Calculations with rev-vdW-DF2 in Quantum ESPRESSO 7.5 are used to find at which biaxial strain in the (100) plane the volume per atom of WO2F2 (Pmc2_1) comes to 19.45 Å³, within 0.07 Å³. Calculations can be done at -2, -1, 0, +1 and +2 % only.

First run: 0 %, giving 19.64 Å³. The current result is too high. It is known that stretching a crystal usually gives it more volume. This points to -2 %, which gives 18.96 Å³. A linear estimate from the last two runs puts the target near -0.6 %. We run at -1 %, the closest setting, and get 19.29 Å³. Between -1 % and 0 % there is no further setting to try. Their results enclose 19.45 Å³, yet neither is within the tolerance. The closer one is -1 %, at 19.29 Å³. A linear estimate places the target near -0.5 %.

Table of all runs, in the order carried out:

| strain (%) | volume per atom (Å³) |
|---|---|
| 0 | 19.64 |
| -2 | 18.96 |
| -1 | 19.29 |